Choosing the biaxial strain in the (001) plane that gives BeAg2SnSe4 (I-42m) its target density

Task: determine the biaxial strain in the (001) plane for which the density of BeAg2SnSe4 (I-42m) equals 5.651 g/cm³ to within 0.008 g/cm³, using PET-MAD-S 1.6 calculations in UPET. We may carry out runs at -1, 0, +1 and +2 % and at no intermediate or additional settings.

Starting at +2 %, the calculation gives 5.484 g/cm³. The current result is too low. Given that stretching a crystal usually lowers its density, +1 % is the sensible next choice, and it yields 5.534 g/cm³.

A straight line through the last two runs reaches the target at about -1.3 %. The nearest available setting is -1 %, which gives 5.646 g/cm³. This is within the tolerance of the target, so the search ends here.

The runs described above are collected in the following table, in the order they were performed.

\begin{tabular}{lr}
\hline
strain (\%) & density (g/cm³) \\
\hline
2 & 5.484 \\
1 & 5.534 \\
-1 & 5.646 \\
\hline
\end{tabular}